# Matching a required maximum zone-centre phonon frequency without LO shift within crystals that contain sulfur

Goal: among 12 crystals that contain sulfur, find one with a maximum zone-centre phonon frequency without LO shift of 327 cm⁻¹ within 6 cm⁻¹. The maximum zone-centre phonon frequency without LO shift is computed with MACE-MPA-0 in MACE for one candidate after another. From earlier calculations I already have the mean nearest-neighbour distance of every candidate. They are listed here.

| candidate | mean nearest-neighbour distance (Å) |
|---|---|
| NaCdAgSiS4 (I-4) | 2.3363 |
| Ba2ZnSO6 (Fm-3m) | 1.9939 |
| SnSbPS6 (R3) | 2.3544 |
| LaCoPS (P4/nmm) | 2.5570 |
| KFeSeS (Cc) | 2.4643 |
| Co3PtGeS2 (R-3m) | 2.2886 |
| HfMnCu2S4 (I-42m) | 2.3568 |
| Na2Li2SO (R3m) | 2.3172 |
| Mg2ZnCdS4 (Pm) | 2.4271 |
| Zr2HfS6 (Immm) | 2.6932 |
| ZrHf2SiS8 (Cm) | 2.3748 |
| ZrSnS4 (Imma) | 2.5845 |

Earlier results for crystals that contain sulfur show that those with a larger mean nearest-neighbour distance mostly have a lower maximum zone-centre phonon frequency without LO shift. This relation guides the choice among the candidates. The first candidate is ZrHf2SiS8, with a maximum zone-centre phonon frequency without LO shift of 433 cm⁻¹. Above the target, so next comes ZrSnS4, whose mean nearest-neighbour distance is larger at 2.5845 Å. It gives 314 cm⁻¹. A straight line through the last two results puts the target at a mean nearest-neighbour distance of about 2.5616 Å. Of the remaining candidates, LaCoPS comes nearest (2.5570 Å), and it gives 323 cm⁻¹. This is the crystal I was looking for, so the search ends here.